Locating the strain along [11-20] under uniaxial stress at which NbN (WC type) attains a target volume per atom

Calculations with PBEsol, performed in the unnamed plane-wave code, are used to determine the strain along [11-20] under uniaxial stress at which the volume per atom of NbN (WC type) equals 10.592 Å³ to within 0.009 Å³. Calculations are available only at the following settings: -3, -2, -1 and 0 %.

Starting at -3 %, one obtains 10.472 Å³. The result up to this point is too low. Given that stretching a crystal usually gives it more volume, the setting -2 % is examined next. It gives 10.537 Å³. A linear estimate from the two latest runs gives approximately -1.2 %. The nearest available setting is -1 %, where the result is 10.595 Å³. The target of 10.592 Å³ is thereby met within the tolerance, and the search stops here.

The runs described above are listed below in the order in which they were carried out.

```
strain (%)	volume per atom (Å³)
-3	10.472
-2	10.537
-1	10.595
```